The question here is which of 13 crystals that contain phosphorus has a transverse speed of sound of 3.24 km/s, to within 0.09 km/s. We calculate the transverse speed of sound for one candidate at a time with MACE-MPA-0 in MACE 0.3.16. Below, each candidate is listed with its known mean atomic mass.

```
candidate,mean atomic mass (u)
Sc2PI3 (P4/mmm),84
AlGa2As2P (Pm),58
AlSb3As2P2 (Pm),76
AlGaPN (Pm),35
Ga5As2P3 (R3m),59
GaBAsP (R3m),47
Al5InP4N2 (Pm),33
MnSnPN (P3m1),55
In3AgP2Se2 (P-4m2),84
AlBP2 (P-4m2),25
InBAsP (Pm),58
Ta2WMoP4 (Pmm2),96
B3PN2 (Cmc2_1),15
```

The choice is guided by earlier results for crystals that contain phosphorus, in which candidates with a higher mean atomic mass mostly have a lower transverse speed of sound.

1. A first calculation, for Sc2PI3, yields a transverse speed of sound of 2.33 km/s.
2. Since the value is too low, a crystal with a lower mean atomic mass comes next. That is Ga5As2P3, at 59 u, and it yields 3.00 km/s.
3. The last two results, taken on a straight line, reach the target at a mean atomic mass of approximately 50 u. The candidate closest to this value is GaBAsP (47 u), for which the result is 3.26 km/s.

This is the crystal we were looking for, so the search ends here.